Target: a band gap of 6.3 eV, within 0.2 eV, among 11 crystals of space group C222_1. Candidates are computed in turn with PBE in Quantum ESPRESSO. The table lists the volume per atom of each candidate, as known from earlier calculations.

```
candidate  volume per atom (Å³)
Si2Ge3Pb                   25.1
AlGaBSb3                   25.5
SiCO4                      10.6
AlGaBAs3                   19.9
SiGeO4                     15.3
Ti3MoN2                    12.5
Li2GaInO4                  12.7
AlGaBP3                    17.3
GaPO4                      14.9
SiO2                       15.6
Li2AlGaO4                  11.2
```

The choice is guided by earlier results for crystals of space group C222_1: a larger volume per atom has mostly come with a smaller band gap. The first candidate, SiO2, gives 5.6 eV. To go up, the next choice is GaPO4, whose volume per atom of 14.9 Å³ is smaller. It gives 4.4 eV. Against the rule of thumb, GaPO4 lands further from the target. The volume per atom alone does not decide the result, and the search continues. Since the result falls short of the target, the next candidate is chosen with a smaller volume per atom. This is SiCO4, with a volume per atom of 10.6 Å³, and its calculation yields 6.4 eV. This crystal fits the target, so the search stops here.